At which strain along [100] under uniaxial stress does the uniaxial stress of Si5Ge6Sn (Cm) reach 2.671 GPa, within 0.300 GPa? We answer this with PET-OMAD-S calculations in UPET 0.3.1. The choice is limited to -2.4, -1.2, +1.2 and +2.4 %. A run at a setting in between is not possible.

At -1.2 %, the first run gives -1.494 GPa. From physics we know that more stretching needs more tensile stress. The current value is too low, so we move to +1.2 %. The result is 1.334 GPa.

We draw a straight line through the last two results. It meets the target near +2.3 %. We run at +2.4 %, the closest setting, and get 2.679 GPa. That is within the tolerance, so the search stops here.